The question is which biaxial strain in the (001) plane gives KLi3GeO4 (P-1) a volume per atom of 11.028 Å³, allowing a deviation of 0.010 Å³. I answer it with VASP, at the PBEsol level. Only the settings -1.5, -1, -0.5 and 0 % are open to calculation.

The run at 0 % comes first and gives 11.183 Å³. So far the result is too high. It is known that stretching a crystal usually gives it more volume. This points me to -0.5 %, and that run gives 11.104 Å³. Drawing a straight line through the two latest results, I expect the target at roughly -0.98 %. The nearest setting I can use is -1 %. It gives 11.026 Å³. The result 11.026 Å³ at -1 % lies close enough to 11.028 Å³, and I stop here, having made three runs.